Which of these 12 crystals of space group C2/m that contain oxygen has a band gap of 1.88 eV, within 0.10 eV? The band gap is calculated for one candidate at a time with PBE+U in GPAW. The structures come from an earlier relaxation with PBE. Already known for all candidates is the mean atomic mass, listed below.

| candidate | mean atomic mass (u) |
|---|---|
| NaNiO2 | 28.42 |
| Zn2As2O7 | 35.69 |
| Cu2As2O7 | 35.36 |
| Li3SbAs2O6 | 32.37 |
| Mg2As2O7 | 28.22 |
| MnFeS2O8 | 25.24 |
| Co2TeO | 65.37 |
| NaMnO2 | 27.48 |
| BaSrCuO3 | 56.08 |
| Li3V2SbO6 | 28.37 |
| Na2CrInO4 | 34.60 |
| Ti2TaNbO8 | 41.47 |

The choice is guided by earlier results for crystals of space group C2/m that contain oxygen. There, crystals with a higher mean atomic mass mostly had a smaller band gap.

First up is Co2TeO, with a band gap of 0.00 eV. The value falls short, so we pick Ti2TaNbO8, with a lower mean atomic mass of 41.47 u. Its result is 0.00 eV. Since the result is too low, we turn to MnFeS2O8, which has a lower mean atomic mass (25.24 u). It gives 3.51 eV. The linear estimate is a mean atomic mass of about 32.78 u. Li3SbAs2O6, whose mean atomic mass is 32.37 u, comes nearest and gives 0.60 eV. Drawing a straight line through the last two results, the target should lie near a mean atomic mass of 29.23 u. The closest remaining candidate is NaNiO2 (28.42 u), which gave 0.41 eV. The rule of thumb fails for NaNiO2, whose result moved away from the target. The mean atomic mass is clearly not the whole story. Since the result is too low, we turn to NaMnO2, which has a lower mean atomic mass (27.48 u). It gives 1.93 eV. That fits the target of 1.88 eV. The crystal is found after six runs.